The question is at which biaxial strain in the (001) plane the volume per atom of Ge (diamond) reaches 24.088 Å³, within 0.060 Å³. I answered it with rev-vdW-DF2 calculations in Quantum ESPRESSO. The calculations can only be done at 0, +1.2, +2.4 and +3.6 %. Any answer has to come from that set.

Starting at 0 %, the result is 23.247 Å³.

The value so far is too low. Since stretching a crystal usually gives it more volume, the next setting to try is +1.2 %, which gave 23.597 Å³.

Going by a straight line through the previous two points, the target should be near +2.9 %. At +2.4 %, the nearest setting on offer, the result is 23.942 Å³.

The value moved towards the target without reaching it, so +3.6 %, further along, is next. It comes out at 24.246 Å³.

No setting hits the target here. +2.4 % and +3.6 % are neighbours, and 24.088 Å³ lies between their results, but neither lands within the tolerance. The closest is +2.4 %, with 23.942 Å³. A straight line between the two results reaches 24.088 Å³ at about +3.0 %.